At which pressure does the lattice parameter a of BiClO (P4/nmm) reach 3.88 Å, within 0.01 Å? PET-OMat-S+D3(BJ) calculations in UPET 0.3.1 answer this. Calculations are limited to the settings 0, 2, 4, 6 and 8 GPa.

A first calculation at 8 GPa yields 3.83 Å. The current result is too low. Because pressure usually shortens the lattice parameters, the step goes to 6 GPa. It gives 3.84 Å. A straight line through the last two runs reaches the target near -2.0 GPa. The nearest available setting is 0 GPa, which gives 3.90 Å. The linear estimate from the last two runs is about 2.0 GPa, so the next run is at 2 GPa, the closest available setting: 3.88 Å. The result is close enough to 3.88 Å, and the search ends here.